Finding the strain along [001] under uniaxial stress that gives VSi (Amm2) the wanted transverse strain

I want to find the strain along [001] under uniaxial stress at which VSi (Amm2) has a transverse strain of -0.178 %, to within 0.030 %. The runs use PBE in GPAW. For reference, the settings that can be run are -1, -0.5, +0.5 and +1 %. Values in between cannot be computed directly.

The run at +1 % comes out at -0.341 %. So far the result is too low. It is known that a crystal that is stretched in one direction usually shrinks across it. That points to +0.5 % as the next setting, and it gives -0.168 %. The target of -0.178 % is now met within the tolerance, so the search ends after two runs.